The aim was to find the shear strain between [11-20] and [1-100] for which KNbO3 (R3m) has a band gap of 2.877 eV, to a tolerance of 0.005 eV. Calculations were carried out with rSCAN in Quantum ESPRESSO. Structural relaxation had been performed separately, using HSE06, before the properties were calculated. Runs are available at 0, +0.75, +1.5 and +2.25 % and at no other settings.

At 0 %, the initial run gave a value of 2.938 eV. An extreme setting was used for the first run, and its value exceeded the target. The remaining candidates therefore all lay to one side of it. Moving to +0.75 % gave 2.913 eV.

A linear estimate based on the last two runs places the target near +1.83 %. We therefore calculated at +1.5 %, the closest available setting, and obtained 2.880 eV. With this value inside the tolerance, the search was concluded.